Tuning the electron affinity of PbSe (rock salt) by thickness of a film with (110) faces

The question is at which thickness of a film with (110) faces the electron affinity of PbSe (rock salt) equals 4.072 eV, to within 0.040 eV. It is answered by PBEsol calculations carried out in VASP. Runs are available only at the following settings: 4.4, 8.7, 13.1 and 17.5 Å.

The initial calculation at 13.1 Å yields 3.967 eV. Result too low. To establish the direction, the next run is at 4.4 Å: 3.291 eV. The value moved away from the target, so the setting is changed to the other side, 17.5 Å. Result: 4.064 eV. This value lies within the tolerance around the target of 4.072 eV, so the search stops here.